Screening crystals that contain copper for a target formation energy

The formation energy of 13 crystals that contain copper is to be calculated with PBE in the unnamed plane-wave code, one candidate at a time, until one meets -1.188 eV/atom within 0.060 eV/atom.

The mean atomic mass is already known for every candidate and is listed in the table below.

| candidate | structure | mean atomic mass (u) |
|---|---|---|
| Al4CuIr | R-3m | 61 |
| In2CuAg4Au | Pmm2 | 115 |
| VCu3O4 | I-42m | 38 |
| Cr4AlCuTe8 | F-43m | 94 |
| AlNi2Cu | P3m1 | 52 |
| NiCuAg4Sb2 | Pmm2 | 100 |
| Ba2YCu3O6 | P4/mmm | 54 |
| YSc3Cu4 | Im-3m | 60 |
| MnAl2Cu | P4/mmm | 43 |
| Cu2SiO3 | Cmc2_1 | 34 |
| Co2Cu | I4/mmm | 60 |
| Cu5Pt3 | P-6m2 | 113 |
| CuAuSn2 | P-6m2 | 124 |

Since earlier results for crystals that contain copper show a higher mean atomic mass mostly accompanying a higher formation energy, the search among them relied on this tendency. Starting with In2CuAg4Au, the calculated formation energy is -0.041 eV/atom. To bring the result down, we choose a crystal with a lower mean atomic mass, YSc3Cu4 at 60 u, which gives -0.253 eV/atom. The result is above the target, so Cu2SiO3, with a lower mean atomic mass of 34 u, is calculated next and gives -1.439 eV/atom. The straight line through the last two points reaches the target at a mean atomic mass near 40 u, and VCu3O4, whose mean atomic mass of 38 u is closest among those left, yields -1.177 eV/atom. This crystal therefore meets the target of -1.188 eV/atom, which completes the search after four runs.